At which biaxial strain in the (11-20) plane does the in-plane stress of ZnCd2Se3 (P3m1) come to -1.60 GPa, within 0.20 GPa? Calculations with Stillinger-Weber in LAMMPS 22 Jul 2025 answer this. Calculations can be carried out for -1.5, -0.75, +0.75 and +1.5 % only, and at no other setting.

A first calculation at +1.5 % returns 1.61 GPa. Value so far: too high. Known behaviour: more stretching needs more tensile stress. Next setting: +0.75 %, result 0.82 GPa. A straight line through the last two runs reaches the target at about -1.55 %. The nearest available setting is -1.5 %, which gives -1.72 GPa. The target of -1.60 GPa is met within tolerance, and the search stops here.